For LaYGa2O6 (R32), the minimum direct gap is to be brought to 3.7 eV, within 0.1 eV, by varying the pressure. Calculations with LDA in CP2K supply the values. Prior to the calculations, each structure was relaxed using PBE. Runs can be performed at 0, 5, 10 and 15 GPa and at no other settings.

Starting at 0 GPa, the calculation returns 3.3 eV. A value too low at the extreme setting leaves settings on one side only. Of these, 5 GPa comes next. Its result is 3.6 eV. With the target at 3.7 eV, the result falls within the tolerance. The search therefore stops.